Among 13 crystals of space group P6/mmm that contain carbon, we search for one with a volume per atom of 11.4 Å³ within 0.2 Å³, calculating each candidate separately with PBE+U in VASP.

The mean atomic mass of each candidate is already known and listed below.

| candidate | mean atomic mass (u) |
|---|---|
| GdCo4C | 67.50 |
| GdNi4C | 67.34 |
| GdRh4C | 96.82 |
| EuCo4C | 66.62 |
| Gd2ErRh13C2 | 102.42 |
| Eu3Co11C4 | 64.01 |
| PrEuPt8C2 | 156.46 |
| Sm3GdCo14C6 | 62.73 |
| GdHoPd8C2 | 99.80 |
| LaGd2Ni13C2 | 68.91 |
| GdFe4C | 65.44 |
| Gd2Co9C6 | 53.94 |
| EuNi4C | 66.46 |

To guide the choice, we use a trend from earlier results for crystals of space group P6/mmm that contain carbon: those with a higher mean atomic mass mostly have a larger volume per atom.

A first calculation on Gd2ErRh13C2 returns 15.8 Å³.

To bring the value down, Gd2Co9C6 is calculated (mean atomic mass 53.94 u, lower): 10.6 Å³.

Next, a linear estimate gives a mean atomic mass of about 61.40 u, and Sm3GdCo14C6, with 62.73 u, is the closest candidate left. It gives 11.4 Å³.

That result matches the target of 11.4 Å³, and the search stops after three runs.